Which of 17 films with (010) faces has an ionisation energy of 4.6 eV, within 0.1 eV? The ionisation energy is calculated with r2SCAN+rVV10 in the unnamed code, one candidate at a time.

The table below lists the band gap of every candidate, taken from earlier calculations.

| candidate | crystal structure | film | band gap (eV) |
|---|---|---|---|
| MgVO3(010) | Cmcm | 15.2 Å | 1.46 |
| NbAlO4(010) | Pbcn | 16.9 Å | 3.12 |
| Si2N2O(010) | Cmc2_1 | 11.0 Å | 3.67 |
| Pb3SeS2(010) | Immm | 6.0 Å | 1.90 |
| TaInO4(010) | P2/c | 11.6 Å | 3.72 |
| Ca2PbO4(010) | Pbam | 19.8 Å | 1.99 |
| RuTeSe(010) | Pmn2_1 | 18.5 Å | 0.16 |
| HfSnO4(010) | Cmmm | 6.9 Å | 3.34 |
| FeAsSe(010) | P2_1/c | 5.8 Å | 0.29 |
| LaTaO4(010) | P2/c | 17.0 Å | 4.38 |
| TaVO5(010) | P2_1/m | 5.6 Å | 2.44 |
| Nb2O5(010) | Pmmn | 6.4 Å | 2.31 |
| LiInSe2(010) | Pna2_1 | 17.1 Å | 2.24 |
| TaGaO4(010) | P2/c | 16.7 Å | 3.84 |
| YSc2In2N5(010) | Imm2 | 6.9 Å | 1.21 |
| Mg2ZnO3(010) | Immm | 4.3 Å | 2.89 |
| Sc2GeTe3Se(010) | Imm2 | 14.5 Å | 0.44 |

For films with (010) faces, earlier results indicate that the ionisation energy is mostly higher where the band gap is larger. The choice of candidates follows this trend.

We start with NbAlO4(010): 7.1 eV. The result exceeds the target. Moving to a smaller band gap, we take Sc2GeTe3Se(010) (0.44 eV), which gives 4.6 eV. This crystal fits the requirement within the tolerance, which completes the search after two runs.